The volume per atom of GaAs (wurtzite) should come to 24.237 Å³, within 0.030 Å³. I searched for the strain along [0001] under uniaxial stress that does this, using GFN1-xTB in tblite. The calculations can only be done at 0, +1.2, +2.4 and +3.6 %, so those are the values to pick from.

The first run, at +2.4 %, gave 24.439 Å³.

We are too high at this point. It is known that stretching a crystal usually gives it more volume. That points to +1.2 %, which gives 24.255 Å³.

This lies within the tolerance of the target. The search took two runs.